# Screening crystals that contain silicon for a given maximum zone-centre phonon frequency without LO shift

Which of 12 crystals that contain silicon has a maximum zone-centre phonon frequency without LO shift of 940.0 cm⁻¹, within 30.0 cm⁻¹? I calculate the maximum zone-centre phonon frequency without LO shift one candidate at a time with MACE-MPA-0 in MACE 0.3.16. Below, I list the known mean atomic mass of every candidate.

| candidate | structure | mean atomic mass (u) |
|---|---|---|
| Co3IrSi4 | R3 | 60.17 |
| BaSiSO2 | P4/mmm | 45.89 |
| CaLi2Si2O6 | R-3 | 18.74 |
| In2CdSiO6 | P4/mmm | 46.61 |
| ScGaSi2O7 | C2 | 25.71 |
| In4SiO8 | C2/m | 47.34 |
| Si9Pb | I-4m2 | 46.00 |
| Hf3TiSi4 | Cmmm | 86.96 |
| Li2Ga2SiGe3O12 | P1 | 29.56 |
| SrSi2Ge2 | P-3m1 | 57.81 |
| Ir4SiGe3 | Cm | 126.86 |
| CoNiIrSi6 | Imm2 | 53.15 |

Among crystals that contain silicon, a higher mean atomic mass has mostly gone with a lower maximum zone-centre phonon frequency without LO shift in earlier results. This guides which candidate I try next.

First, In4SiO8: 846.8 cm⁻¹. Too low. I pick BaSiSO2, with a lower mean atomic mass of 45.89 u, and get 366.8 cm⁻¹. Against the rule of thumb, BaSiSO2 moved the value away from the target. The mean atomic mass does not decide everything. Since the value falls short, I move to a lower mean atomic mass and choose CaLi2Si2O6 (18.74 u). The result is 1034.5 cm⁻¹. A linear estimate places the target at about 22.58 u in mean atomic mass. Among the remaining crystals, ScGaSi2O7 (25.71 u) is nearest. Its result is 1086.2 cm⁻¹. For ScGaSi2O7, the value went the wrong way, which shows that the mean atomic mass is only part of the picture. As the result exceeds the target, the next candidate should have a higher mean atomic mass. Li2Ga2SiGe3O12, at 29.56 u, is chosen and yields 961.0 cm⁻¹. It matches the target of 940.0 cm⁻¹, and I stop after five runs.